### A crystal with a given volume per atom among crystals that contain tantalum

We search 14 crystals that contain tantalum for a volume per atom of 18.8 Å³, allowing 0.3 Å³. One candidate at a time is calculated with LDA in VASP. The mean atomic mass of each candidate is already known and is listed below.

| candidate | structure | mean atomic mass (u) |
|---|---|---|
| Ta2O5 | Cmmm | 63.13 |
| HfTa | Cmmm | 179.72 |
| TaTc | CsCl type | 138.97 |
| TaCuN2 | R-3m | 68.13 |
| Ta2O5 | Pmmm | 63.13 |
| Ta2N | P-31m | 125.30 |
| TaTc3 | Cu3Au type | 117.99 |
| ScTaN | P-3m1 | 79.97 |
| Ta3Sb | Pm-3n | 166.15 |
| Ta2H | C222 | 120.97 |
| TaSi2 | P6_422 | 79.04 |
| TaN | NiAs type | 97.48 |
| Hf3TaN4 | Pm-3m | 96.56 |
| LiTaO3 | R3c | 47.18 |

Among crystals that contain tantalum, a higher mean atomic mass mostly goes with a larger volume per atom, as earlier results show. The search uses this to pick candidates.

1. Starting with Ta2O5 (Cmmm), the volume per atom comes out as 13.6 Å³.
2. Below the target: the next choice is Ta3Sb, with a higher mean atomic mass of 166.15 u, giving 17.7 Å³.
3. This is too low, so the next candidate has a higher mean atomic mass: HfTa, at 179.72 u. It gives 18.7 Å³.

This crystal is the one sought, and the search ends.